I looked for the biaxial strain in the (0001) plane that brings the density of Ta2Nb3N5 (P-6m2) to 11.500 g/cm³, within 0.040 g/cm³, using PBEsol in VASP and trying one setting after another. The settings open to us are -2.4, -1.2, 0, +1.2 and +2.4 %, and no other values can be run.

At 0 %, the first calculation came out at 11.082 g/cm³. The value so far was too low, and since stretching a crystal usually lowers its density, the next setting had to lie on the side that corrects this. I chose −1.2 %, which gave 11.299 g/cm³.

From a linear estimate based on the last two runs, the target should lie near −2.3 %, so I went to the nearest available setting, −2.4 %, and got 11.521 g/cm³. Since this lies within the tolerance, the search was complete after three runs.